Among 11 crystals that contain aluminium, which one comes to a formation energy of -0.27 eV/atom, within 0.03 eV/atom? To find out, PET-OMAD-S calculations are run in UPET 0.3.1, one crystal at a time.

The table below collects the mean nearest-neighbour distance for every candidate, as found in earlier calculations.

```
candidate            mean nearest-neighbour distance (Å)
Ti2AlPt2As (Pmn2_1)                               2.5199
ZnAl2 (P-3m1)                                     2.7503
AlGa2Sb3 (Cm)                                     2.6474
Hf5NbAl2C4 (P3m1)                                 2.3444
Ga3AlAs4 (Pm)                                     2.4509
AlRu2Mo (Heusler)                                 2.6214
LuZnAlC2 (P-4m2)                                  2.1758
Ba3Al3Si2GeH3 (R3)                                2.1441
AlCuS2 (I-42d)                                    2.2690
YAl3Ga2N6 (P3m1)                                  1.9378
Al2Ga2InAs5 (Cm)                                  2.4706
```

Earlier results for crystals that contain aluminium show that those with a larger mean nearest-neighbour distance mostly have a higher formation energy. This guides the choice of the next candidate.

We start with Ti2AlPt2As. Its formation energy comes out as -0.81 eV/atom. The value falls short, so the next choice is ZnAl2, with a larger mean nearest-neighbour distance of 2.7503 Å. It comes out at 0.01 eV/atom. From the last two results, a straight line meets the target at a mean nearest-neighbour distance of roughly 2.6716 Å. Among those left, AlGa2Sb3 is nearest with 2.6474 Å, and its result is -0.12 eV/atom. That is above the target, so the next candidate has a smaller mean nearest-neighbour distance: AlRu2Mo, at 2.6214 Å. It gives -0.31 eV/atom. Summary after four runs: the wanted crystal should have a mean nearest-neighbour distance somewhere between 2.6214 Å and 2.6474 Å, going by the results and the rule behind the search. The untried candidates all lie outside this range, so the search ends here. The closest value obtained was -0.31 eV/atom, for AlRu2Mo.